**Which of the crystals with the rock-salt structure has the wanted band gap**

We search among 10 crystals with the rock-salt structure for one with a band gap of 3.6 eV within 0.2 eV, computing one candidate after the other with PBE0 in VASP.

We start from the known mean atomic mass of all candidates:

| candidate | mean atomic mass (u) |
|---|---|
| EuS | 92 |
| SrO | 52 |
| BaS | 85 |
| NaI | 75 |
| KCl | 37 |
| BaTe | 132 |
| SnO | 67 |
| NaF | 21 |
| CaSe | 60 |
| AlCl | 31 |

To choose candidates, we use a trend from earlier results: among crystals with the rock-salt structure, a higher mean atomic mass mostly comes with a smaller band gap. A first calculation for EuS yields 1.2 eV. The result falls short of the target. Next comes CaSe, whose mean atomic mass is lower at 60 u, and it yields 3.7 eV. The result satisfies the target 3.6 eV, so the search ends here. It takes two runs.